**Search among crystals with the rock-salt structure for a target longitudinal speed of sound**

This search covers 11 crystals with the rock-salt structure. The target is a longitudinal speed of sound of 4.13 km/s, within 0.10 km/s, calculated with MACE-MPA-0 in MACE for one candidate at a time.

Earlier calculations give the volume per atom of each candidate, listed below.

```
candidate  volume per atom (Å³)
NdS                      23.809
TaSi                     16.321
SnTe                     32.723
ScS                      17.615
GeSe                     22.690
GdS                      22.188
LaS                      25.381
YS                       21.253
LiBr                     21.108
NaCl                     23.315
ZrN                      12.243
```

Within crystals with the rock-salt structure, earlier data show that crystals with a larger volume per atom mostly have a lower longitudinal speed of sound. This is used to direct the search. The calculation for YS, the first candidate, gives a longitudinal speed of sound of 5.70 km/s. As the value is above the target, LaS is tried next, having a larger volume per atom (25.381 Å³). It yields 4.89 km/s. The value lies above the target. The next candidate has a larger volume per atom: SnTe, at 32.723 Å³, which gives 3.24 km/s. Status: no match. Wanted volume per atom: between 25.381 Å³ and 32.723 Å³, as inferred from the results so far and the search rule. Untried candidates in that range: none. Closest result: LaS, 4.89 km/s.